## Share of Na replaced by Rb required for a target density in NaF (rock salt)

At which share of Na replaced by Rb does the density of NaF (rock salt) come to 3.491 g/cm³, to within 0.060 g/cm³? Calculations with PBEsol in VASP are used to find out. Only the settings 0, 25, 50, 75 and 100 % can be run.

The first run, at 0 %, gives 2.813 g/cm³.

Starting from an end setting gave a result that is too low. The search therefore proceeds in the one direction left open, to 25 %, where the result is 3.002 g/cm³.

A straight line through the last two runs reaches the target at about 90 %. The nearest available setting is 100 %, which gives 3.931 g/cm³.

The linear estimate is 64 %. The next run is therefore at 75 %, and it gives 3.616 g/cm³.

Between 25 % and 75 % the result crosses the target, so 50 % is chosen next, giving 3.300 g/cm³.

Settings 50 % and 75 % are adjacent among those available, and the target of 3.491 g/cm³ lies between their results. Neither result is within the tolerance. The closest is that of 75 %, at 3.616 g/cm³. Linear interpolation between the two results reaches 3.491 g/cm³ at about 65 %.